# Choosing the biaxial strain in the (111) plane for a wanted mean nearest-neighbour distance of LiZnP (half-Heusler)

Target: a mean nearest-neighbour distance of 2.4941 Å for LiZnP (half-Heusler), within 0.0030 Å. The biaxial strain in the (111) plane is varied in SevenNet-l3i5 runs with SevenNet. We can run at -3, -2, -1 and 0 % only.

The first run, at -2 %, gives 2.4581 Å. The value so far is too low. Since stretching a crystal usually moves its atoms apart, the next run uses -1 %, which gives 2.4762 Å. The linear estimate from the last two runs is about 0.0 %, so the next run is at 0 %, the nearest setting: 2.4948 Å. The target, 2.4941 Å, is reached within tolerance, so the search ends here after three runs.